Steering Sr3SiSe (P3m1) towards a target minimum direct gap through the pressure

Calculations with G0W0@LDA, run in ABINIT 10.8.3, are used to find the pressure that brings the minimum direct gap of Sr3SiSe (P3m1) to 1.20 eV, allowing 0.01 eV either way. The structures used here come from an earlier relaxation with PBE, a different method from the one used for the values. Only certain settings are open to the calculations here, namely 0, 1, 2 and 4 GPa.

The first run, at 2 GPa, gives 1.13 eV. That is too low, and a single run does not show which way to go, so a second is made at 4 GPa. It gives 1.08 eV. Drawing a straight line through the two most recent results puts the target near -0.8 GPa. We run at 0 GPa, the closest setting on offer, and get 1.21 eV. That lies within the tolerance, and no further runs are needed.

For reference, all the runs are gathered in the table that follows, in the order they were made.

| pressure (GPa) | minimum direct gap (eV) |
|---|---|
| 2 | 1.13 |
| 4 | 1.08 |
| 0 | 1.21 |